Here is a search problem. Which of these 11 crystals of space group P4/mmm has a minimum direct gap of 0.7 eV to within 0.1 eV? We answer it with GPAW at the HSE06@PBE level, one candidate after another. A relaxation with PBE provided the crystal structures for these calculations. We already know the mean atomic mass of every candidate, as listed below.

```
candidate    mean atomic mass (u)
TaInPb2O6                      81
HfAl2GeO6                      40
LaGa2BiO6                      58
CaPbTe2                       126
LiInBr2                        70
BaHf2PbO6                      80
Li2BrCl                        32
K2SnPbBr6                      88
SnPb3Te4                      156
SrZr2PbO6                      57
NaCa2Nb3O10                    34
```

For crystals of space group P4/mmm, earlier results show the mean atomic mass and the minimum direct gap mostly moving in opposite directions, so a higher mean atomic mass suggests a smaller minimum direct gap. That guides our choice.

Starting with TaInPb2O6, we get 3.6 eV.

That's above the target. Next is SnPb3Te4, whose mean atomic mass is higher at 156 u, and it gives 0.7 eV.

The result is close enough, so the search can stop here with this crystal.